# Tuning the volume per atom of Ta3SiC4 (P-43m) by strain along [001] under uniaxial stress

To find out which strain along [001] under uniaxial stress brought the volume per atom of Ta3SiC4 (P-43m) to 13.254 Å³ (within 0.006 Å³), I did a series of calculations in VASP 6.6.1 with r2SCAN. The calculations could only be run at 0, +1, +2 and +3 %.

I started at 0 %, which gave 13.178 Å³.

With the result too low, I used the fact that stretching a crystal usually gives it more volume to pick the side of the next step. +2 % gave 13.251 Å³.

That matched the target of 13.254 Å³ within the tolerance, so I stopped.